We want the biaxial strain in the (001) plane at which Sr2MgIrO6 (Fm-3m) has a density of 6.448 g/cm³, within 0.010 g/cm³. The calculations for this are done with PBE in the unnamed code. Only the settings -3.6, -2.4, -1.2 and 0 % can be used for the runs, so we have to pick from this list.

The calculation at -1.2 % comes first and gives 6.545 g/cm³.

The current result is too high. We can use what we know, namely that stretching a crystal usually lowers its density, to pick 0 % as the next setting. It gives 6.444 g/cm³.

This result is within the tolerance, and we are done after two runs.